Which of 12 crystals of two elements has a minimum direct gap of 0.854 eV within 0.200 eV is determined by GLLB-SC calculations in GPAW, one candidate at a time. The calculations use structures relaxed with r2SCAN+D3(BJ).

Known values of the mean atomic mass for the candidates:

| candidate | mean atomic mass (u) |
|---|---|
| RuO4 (C2/c) | 33.0 |
| ZrBr4 (P2/c) | 82.2 |
| ZrI4 (P2/c) | 119.8 |
| PBr3 (P6_3) | 67.7 |
| InTe (R3m) | 121.2 |
| GaSe (C2/m) | 74.3 |
| BiBr3 (C2/m) | 112.2 |
| H2S (P4_2nm) | 11.4 |
| InSe (R3m) | 96.9 |
| InS (R3m) | 73.4 |
| PI3 (R-3) | 102.9 |
| AlSe (C2/m) | 53.0 |

Earlier results for crystals of two elements show that those with a higher mean atomic mass mostly have a smaller minimum direct gap, which guides the choice.

1. First, AlSe is calculated: 3.359 eV.
2. The value is above the target. A candidate with a higher mean atomic mass, InSe at 96.9 u, gives 1.009 eV.

This is within tolerance of the target, 0.854 eV, so this crystal is the one sought. The search took two runs.